Choice of biaxial strain in the (0001) plane for a required density in TaCuN2 (R-3m)

For TaCuN2 (R-3m), which biaxial strain in the (0001) plane gives a density of 9.573 g/cm³ within 0.030 g/cm³? Calculations with PBEsol in GPAW answer this. The calculations cover -2.4, -1.2, 0, +1.2 and +2.4 %. No other settings are available.

First run, at 0 %: 9.223 g/cm³. The last result was too low. The next step follows because stretching a crystal usually lowers its density. It is -2.4 %, which gives 9.562 g/cm³. That meets the target of 9.573 g/cm³ within the tolerance. No further runs are needed.